**Choice of strain along [0001] under uniaxial stress for a target mean nearest-neighbour distance in TiSiC2 (R3m)**

Task: find the strain along [0001] under uniaxial stress that brings the mean nearest-neighbour distance of TiSiC2 (R3m) to 1.922 Å (tolerance 0.001 Å). Method: LDA, program: CP2K. The calculations are restricted to the settings 0, +1.2, +2.4 and +3.6 %.

Starting at 0 % gives 1.911 Å. The value so far is too low. Since stretching a crystal usually moves its atoms apart, the next run uses +1.2 %. It gives 1.918 Å.

Fitting a straight line to the last two runs gives roughly +1.9 %. The closest setting is +2.4 %, where the value is 1.922 Å. The deviation from the target 1.922 Å is within the tolerance. The search ends here.